We used GPAW 26.7.0 with PBEsol to work out which thickness of a film with (100) faces gave NbReGe4 (C2/m) a density of states near the Fermi level of 0.578 states/eV per atom, allowing 0.020 states/eV per atom either way. Only the settings 4.1, 8.3, 12.4 and 16.5 Å are admissible for the calculations.

To begin with we ran at 8.3 Å, and the result was 0.665 states/eV per atom.

The value was above the target, but a single point did not show the direction, so we tried 12.4 Å next and got 0.663 states/eV per atom.

The direction was right, but we had not gone far enough. We continued to 16.5 Å, which came out at 0.571 states/eV per atom.

That fell inside the tolerance, and we were done after three runs.